**Screening crystals of space group Ibam by bulk modulus**

Among 11 crystals of space group Ibam, the aim was a bulk modulus of 161.1 GPa to within 5.0 GPa. Each candidate was calculated in turn with PET-OMat-S in UPET 0.3.1.

Each candidate's mean nearest-neighbour distance, taken from earlier calculations, is given in the table.

```
candidate	mean nearest-neighbour distance (Å)
Lu2Fe3Si5	2.4094
Li3FeN2	2.0212
Sr2Au3PdGe4	2.7647
Ta8Ni3Pt	2.5635
Lu2Ru3Si5	2.4996
Sr2CdP2	2.8475
K2NaAlAs2	2.8945
Ca2ZnBi2	2.9697
K2NaAlP2	2.8013
Sr2ZnP2	2.7357
Sr2HgP2	2.8696
```

In earlier results for crystals of space group Ibam, the bulk modulus was mostly lower when the mean nearest-neighbour distance was larger. The candidates were chosen with this in mind.

We started with K2NaAlAs2, which gave 21.2 GPa.

Since the result was too low, we chose Lu2Fe3Si5, with a smaller mean nearest-neighbour distance of 2.4094 Å. It gave 157.8 GPa.

This was the crystal the search had been looking for, found after two runs.